### Selecting from crystals that contain iridium by formation energy

Exercise: which of 11 crystals that contain iridium has a formation energy of -1.088 eV/atom, within 0.050 eV/atom? The formation energy is calculated one candidate at a time with r2SCAN in VASP 6.6.1.

The table lists the mean nearest-neighbour distance of every candidate, taken from earlier calculations.

| candidate | mean nearest-neighbour distance (Å) |
|---|---|
| AlCuIr (C2/m) | 2.50 |
| IrRuO4 (Cmmm) | 1.95 |
| GaIrRe6 (P4/nmm) | 2.67 |
| IrMo (WC type) | 2.74 |
| NbIr6Mo (P-6m2) | 2.72 |
| Ti2Ir (I4/mcm) | 2.63 |
| TiIrW2O8 (Cmm2) | 1.95 |
| IrRuO4 (P2_1/c) | 1.98 |
| IrMo (P-3m1) | 2.71 |
| Cu2Ir (P-3m1) | 2.55 |
| Al4CuIr (I422) | 2.54 |

For crystals that contain iridium, earlier results indicate that the formation energy is mostly higher where the mean nearest-neighbour distance is larger. The choice of candidates follows this trend. For Al4CuIr, the first candidate, the calculation gives -0.451 eV/atom. This result is too high. A crystal with a smaller mean nearest-neighbour distance is tried next. That is IrRuO4 (P2_1/c), with a mean nearest-neighbour distance of 1.98 Å. It gives -1.021 eV/atom. The value exceeds the target, so the choice moves to a smaller mean nearest-neighbour distance. IrRuO4 (Cmmm) (1.95 Å) gives -1.094 eV/atom. The condition is satisfied, and the search is complete after three runs.